# Screening crystals of four elements for a target maximum zone-centre phonon frequency without LO shift

Question: which of 14 crystals of four elements has a maximum zone-centre phonon frequency without LO shift of 224.9 cm⁻¹, within 20.0 cm⁻¹? The maximum zone-centre phonon frequency without LO shift is calculated with PBE in the unnamed code, one candidate at a time.

Below, the mean atomic mass of each candidate, known in advance.

| candidate | structure | mean atomic mass (u) |
|---|---|---|
| Zn3Cd2Te2S3 | R3m | 77 |
| Mg2ZnCdS4 | Pm | 44 |
| Ga2InCuO4 | P-6m2 | 48 |
| KLuTi2O6 | Amm2 | 41 |
| K4VSbO6 | P3 | 35 |
| GaIn2As2P | Imm2 | 80 |
| ZrHf2Pb3O9 | P-3m1 | 81 |
| Be3HgSeS3 | P3m1 | 50 |
| ScZn2AuPd4 | R-3m | 100 |
| YCd4SbO4 | P4/mmm | 72 |
| Ti2Ge3SnO9 | P4/mmm | 38 |
| Ca2GaSbO6 | P4/mmm | 37 |
| ScAlBi2O6 | R3 | 59 |
| Ca3Al2GaSb | Imm2 | 52 |

The choice is guided by earlier results for crystals of four elements: a higher mean atomic mass has mostly come with a lower maximum zone-centre phonon frequency without LO shift.

1. The search starts with Be3HgSeS3, which gives 616.6 cm⁻¹.
2. The result is too high. Next comes ZrHf2Pb3O9, whose mean atomic mass is higher (81 u). It gives 804.4 cm⁻¹.
3. Moving away from the target, ZrHf2Pb3O9 shows that mean atomic mass is not the only factor. The search goes on. To come down, the next choice is ScZn2AuPd4, whose mean atomic mass of 100 u is higher. It gives 235.0 cm⁻¹.

This is the crystal that was wanted, and the search ends.